The share of Ge replaced by Si required for MgGeN2 (P3m1) to have a band gap of 0.50 eV, within a tolerance of 0.07 eV, is found through a series of PBEsol calculations in VASP. Runs can be carried out at 0, 33.3, 66.7 and 100 %, and at no other setting.

Starting at 100 %, the calculation returns 1.53 eV.

The value from the first run, made at the end of the available range, is too high. The search accordingly moves to the settings that remain on one side, beginning with 33.3 %, which gives 0.53 eV. With the result inside the tolerance, the search is complete after two runs.